Here's the question. At what pressure does the mean nearest-neighbour distance of SrSc2SnO6 (R32) reach 2.038 Å, within 0.001 Å? We answer it with PBE calculations in SIESTA. We can't pick any setting we like. We can run at 0, 4, 8 and 12 GPa, and only there.

First run: 0 GPa. Result: 2.065 Å. The last value was too high. We know pressure usually brings the atoms closer together. That tells us the side to search. 8 GPa is next, and it gives 2.046 Å. The straight line through the last two results reaches the target near 11.4 GPa. So next is 12 GPa, the closest we have. That gives 2.037 Å. This one is within the tolerance. So we are finished. It took three runs.